**Selecting among crystals of four elements a crystal with a chosen mean nearest-neighbour distance**

The task is to find, among 9 crystals of four elements, a crystal whose mean nearest-neighbour distance is 2.089 Å, allowing a deviation of 0.020 Å. We calculate the candidates one after another with LDA in the unnamed code.

Before we begin, we collect the known values of mean atomic mass for all candidates in a table.

| candidate | mean atomic mass (u) |
|---|---|
| SrCaSn2O6 (I-42m) | 46 |
| Ca2HfSnO6 (C2/m) | 47 |
| Co2PdIrSi8 (P2/m) | 53 |
| TaMo2SnS8 (P-6m2) | 62 |
| BaSrZr2O6 (R3m) | 50 |
| TaMo2SnSe8 (P-6m2) | 94 |
| Sr2TiMoO6 (I4/m) | 42 |
| MnInNiRh (Pmmm) | 83 |
| AlGa4In3P8 (R3m) | 56 |

To choose among the candidates, we can draw on earlier results for crystals of four elements. In these, crystals with a higher mean atomic mass mostly have a larger mean nearest-neighbour distance.

For the first run we choose BaSrZr2O6, and obtain 2.182 Å. The result exceeds the target. Following the rule of thumb, we move to a lower mean atomic mass and calculate SrCaSn2O6, whose mean atomic mass is 46 u. The result is 2.121 Å. The last two results define a straight line, which reaches the target at a mean atomic mass of approximately 44 u. The remaining candidate nearest to this is Sr2TiMoO6, with 42 u, and it gives 2.087 Å. The value of 2.087 Å for Sr2TiMoO6 lies within the tolerance, so no further candidates need to be calculated. The search took three runs.